## Screening crystals that contain rhenium for a target net spin moment per atom

Sought here is a crystal among 14 crystals that contain rhenium with a net spin moment per atom of 0.425 μB, within 0.020 μB. Values come from PBE in VASP, one candidate at a time. The mean nearest-neighbour distance of each candidate is known from earlier calculations, as listed below.

| candidate | mean nearest-neighbour distance (Å) |
|---|---|
| K2ReCl2F4 (P4/mmm) | 2.4880 |
| Cs2ReCl6 (Fm-3m) | 2.6866 |
| Ba2InReO6 (Fm-3m) | 2.2002 |
| Li4ReO4 (I4/m) | 1.9150 |
| Ru2ReSi (Heusler) | 2.6237 |
| FeCoNiRe (Pmmm) | 2.4994 |
| TaCoRe (P3m1) | 2.6786 |
| InNi2Re (Heusler) | 2.6387 |
| La3Re2O10 (C2/m) | 2.0366 |
| GaNiPtRe (F-43m) | 2.6502 |
| Mn2Al6Cu3Re (C2/m) | 2.5764 |
| SrFeReAsO6 (R3) | 1.9664 |
| ZnRePb2O6 (Fm-3m) | 2.1344 |
| CrCo2ReP2 (Pmn2_1) | 2.2604 |

For crystals that contain rhenium, a larger mean nearest-neighbour distance has mostly gone with a larger net spin moment per atom in earlier results. The choice is guided by that.

For TaCoRe, the first candidate, the net spin moment per atom is 0.709 μB. Above target, so the search moves to a smaller mean nearest-neighbour distance: Ba2InReO6 at 2.2002 Å gives 0.200 μB. Drawing a straight line through the last two points suggests a mean nearest-neighbour distance of roughly 2.4117 Å, so K2ReCl2F4 (2.4880 Å) is next. It gives 0.390 μB. From the last two results, a straight line points to a mean nearest-neighbour distance near 2.5410 Å. Running Mn2Al6Cu3Re, at 2.5764 Å, gives 0.416 μB. With a result matching 0.425 μB, this crystal is the one looked for. It took four runs.